# Mean nearest-neighbour distance of Zr2Hf4C3N3 (Cm) as a function of biaxial strain in the (010) plane

This search seeks the biaxial strain in the (010) plane at which the mean nearest-neighbour distance of Zr2Hf4C3N3 (Cm) equals 2.293 Å within 0.001 Å, computed with PBE in the unnamed plane-wave code. The accessible settings are restricted to -2.4, -1.2, 0, +1.2 and +2.4 %.

Starting at 0 % gives 2.278 Å.

With the value too low, the next step follows from physics: stretching a crystal usually moves its atoms apart. Hence +2.4 %, giving 2.295 Å.

With the target enclosed by 0 % and +2.4 %, the next run is at +1.2 %. The result is 2.289 Å.

The neighbouring settings +1.2 % and +2.4 % bracket the target of 2.293 Å, but neither result is within tolerance. The closest is +2.4 %, with 2.295 Å. Linear interpolation between the two reaches the target at about +2.0 %.